For CdS (wurtzite), we seek the share of S replaced by Te that brings the maximum zone-centre vibration frequency to 152 cm⁻¹, allowing a deviation of 7 cm⁻¹. The values come from VASP 6.6.1 calculations with PBEsol. Calculations are available at 0, 25, 50, 75 and 100 % and at no other settings.

The search opens with a run at 75 %, which gives 247 cm⁻¹. Too high as it stands, the result leaves open which direction to take, so a second calculation follows at 50 %. It yields 257 cm⁻¹. Having gone in the wrong direction, the search continues on the opposite side at 100 %, where the result is 148 cm⁻¹. Since this falls within the tolerance, the search is complete. If the runs are interpolated, the setting for exactly 152 cm⁻¹ comes out at about 99.0 %.